For PbSe (rock salt), the share of Pb replaced by Cd is sought at which the mean nearest-neighbour distance equals 3.09 Å to within 0.01 Å. The runs use r2SCAN in the unnamed code. Calculations can be done at 0, 25, 50, 75 and 100 % and at no other setting.

The search begins at 100 %, with a result of 2.84 Å. A value that is too low at the outermost setting leaves a single direction open. The search therefore continues with 50 % and obtains 2.97 Å.

A linear estimate from the last two runs puts the target at about 4 %. The nearest available setting, 0 %, gives 3.09 Å. With this value the target of 3.09 Å is met, and no further run is needed.